Finding the share of Si replaced by In that gives W3MoSi4Ge4 (I4mm) a chosen lattice parameter c

Which share of Si replaced by In gives W3MoSi4Ge4 (I4mm) a lattice parameter c of 16.5069 Å, within 0.0300 Å? To find out, we calculate the lattice parameter c with PBEsol in the unnamed code at several settings. Only the settings 0, 5, 12.5 and 25 % are open to calculation, and no values in between can be tried.

The search opens with a run at 0 %, which gives 15.9972 Å.
Starting at an end of the range gave a value that was too low. That leaves a single direction to search in, and the next choice is 5 %. It yields 16.0849 Å.
Drawing a straight line through the last two results, we expect the target at roughly 29.1 %. We run at 25 %, the closest available setting, and obtain 16.5083 Å.
That is close enough to the target of 16.5069 Å, so we stop.